MnZnAlCu (P4mm): the pressure that gives a chosen maximum atomic spin moment

This section asks which pressure gives MnZnAlCu (P4mm) a maximum atomic spin moment of 2.35 μB, within 0.01 μB, and answers it with PBE calculations in VASP. Calculations can be done at 0, 4, 8 and 12 GPa and at no other setting.

The first run, at 0 GPa, gives 2.54 μB. A value that is too high at the outermost setting leaves a single direction open. The search therefore continues with 4 GPa and obtains 2.44 μB.

A linear estimate from the last two runs puts the target at about 7.6 GPa. The nearest available setting, 8 GPa, gives 2.35 μB. The result lies close enough to 2.35 μB, so the search stops after three runs.

The table below lists every run described above, in the order in which it was made.

\begin{tabular}{lr}
\hline
pressure (GPa) & max. spin moment of an atom (μB) \\
\hline
0 & 2.54 \\
4 & 2.44 \\
8 & 2.35 \\
\hline
\end{tabular}